Target: a mean nearest-neighbour distance of 2.084 Å ± 0.001 Å for InBP2 (R3m). The setting varied is thickness of a film with (11-20) faces, and each run is a PBEsol calculation in the unnamed code. The available settings are limited to 3.6, 5.4, 7.3 and 9.1 Å.

At 3.6 Å, the starting point, the result is 2.036 Å. An undershoot at the very first run, which used the outermost setting, leaves a single direction open. Moving one step in that direction, to 7.3 Å, gives 2.082 Å. Still short of the target, though heading the right way. Continuing to 9.1 Å gives 2.084 Å. The value is accepted, being within the tolerance, and the search ends.